Among 12 crystals of four elements, I looked for one with a Debye temperature of 228.15 K, within 10.00 K, calculating the Debye temperature with SevenNet-l3i5 in SevenNet 0.13.0 for one candidate at a time. For each candidate, the volume per atom has been calculated previously and is given in the following table.

| candidate | volume per atom (Å³) |
|---|---|
| Zr5AlSiC3 (R3m) | 16.2 |
| Ba2MnHgO4 (P4/mmm) | 18.6 |
| Ca2ZrSnO6 (Pm) | 14.3 |
| ZnCdSn2O6 (R3) | 12.7 |
| NiCu4Au3Sn4 (Amm2) | 18.0 |
| Ba6SiGeO10 (I-42m) | 17.7 |
| ScTa2AlO8 (P2) | 11.2 |
| ZrNbPb2O6 (P4/mmm) | 14.5 |
| Zr2Si2SO7 (Cm) | 12.9 |
| Mg4ZnCd2O7 (Cm) | 11.0 |
| MgBiSbO6 (P4_2nm) | 12.5 |
| BaCaRu2O6 (P4/mmm) | 12.7 |

In earlier results for crystals of four elements, the volumes per atom and Debye temperatures mostly move in opposite directions, a larger volume per atom going with a lower Debye temperature. I used this when choosing among the candidates.

The first calculation, for Zr2Si2SO7, gave 504.89 K. This value is too high. A larger volume per atom was called for, so I chose Ba2MnHgO4, at 18.6 Å³, which gave 224.24 K. The search can stop here, as this crystal matches the target value, 228.15 K.